Out of 12 films that contain germanium, one with an ionisation energy of 6.055 eV is sought, within 0.200 eV. Each candidate is calculated in turn with LDA in VASP. Before these calculations, the structures had been relaxed with PBEsol.

Previous calculations provide the band gap for all candidates:

```
candidate,crystal structure,film,band gap (eV)
In2Ge2O7(110),C2/m,15.7 Å,1.5
Ti2GeSnO8(010),Immm,9.8 Å,1.0
Si3Ge2(001),C2/m,"10.6 Å, H-capped",1.2
CdGeAs2(110),I-42d,4.2 Å,0.9
MgGeSe3(11-20),R3c,13.2 Å,0.5
GeSn2C(100),Pmn2_1,7.8 Å,0.3
SiGe2Sn(11-20),R3m,"6.2 Å, H-capped",1.2
Ge2SnSe3(010),Cm,4.0 Å,1.0
GeSnO4(110),I4_1md,4.6 Å,2.0
SiGeO4(110),I4_1md,8.6 Å,2.9
GeSnPbC(11-20),P3m1,8.1 Å,0.4
Si2GeN4(010),P2_1/m,7.4 Å,1.0
```

Previous results for films that contain germanium suggest a link: a larger band gap mostly comes with a higher ionisation energy. The choice of candidates follows this.

For a start, Ti2GeSnO8(010) is taken. Its ionisation energy is 7.770 eV. Too high. The search moves to a smaller band gap and takes GeSn2C(100) (0.3 eV). Its result is 4.660 eV. By a linear estimate from the last two results, the target lies near a band gap of 0.6 eV. The closest candidate left is MgGeSe3(11-20) (0.5 eV). It gives 6.109 eV. This crystal meets the target, which ends the search after three runs.